The pressure at which WMoS4 (P-6m2) reaches a given refractive index

The runs below search for the pressure that gives WMoS4 (P-6m2) a refractive index of 3.67, allowing 0.01 either way. They were done with PBE+D3(BJ) in VASP. Calculations exist at 0, 1.5, 3 and 6 GPa. Settings in between were not run.

A first run is made at 3 GPa. It gives 3.59. The value is below the target, and a single run does not show the direction to take. A second run at 0 GPa gives 3.49. A straight line through the last two runs reaches the target at about 5.4 GPa. The nearest available setting is 6 GPa, which gives 3.67. The result is within the tolerance, so the search stops here.